Finding a crystal with a given band gap among crystals of space group I-4

The target is a band gap of 1.0 eV, within 0.1 eV. The candidates are 9 crystals of space group I-4. Each is calculated in turn with HSE06 in the unnamed code. The structures used here come from a relaxation with PBEsol.

Below, each candidate appears with its known mean atomic mass.

\begin{tabular}{lr}
\hline
candidate & mean atomic mass (u) \\
\hline
Mg2SiSnN4 & 31 \\
CdCu2SnS4 & 61 \\
MgCd2HgTe4 & 120 \\
SrCaTiPbO6 & 48 \\
AgH2N & 31 \\
KH2N & 14 \\
LiH2N & 6 \\
Cu2HgSnS4 & 72 \\
ScAl2InN4 & 34 \\
\hline
\end{tabular}

For crystals of space group I-4, mean atomic masses and band gaps mostly move in opposite directions in earlier results. So a higher mean atomic mass points to a smaller band gap. The choice follows this rule.

The first candidate is KH2N. Its band gap comes out as 3.0 eV.

The result lies above the target. So we move to a higher mean atomic mass. Cu2HgSnS4, with 72 u, gives 0.6 eV.

Draw a straight line through the last two points. It meets the target near a mean atomic mass of 62 u. CdCu2SnS4 is closest, at 61 u, and yields 1.0 eV.

Target reached: CdCu2SnS4 gives 1.0 eV. In total, three runs were made.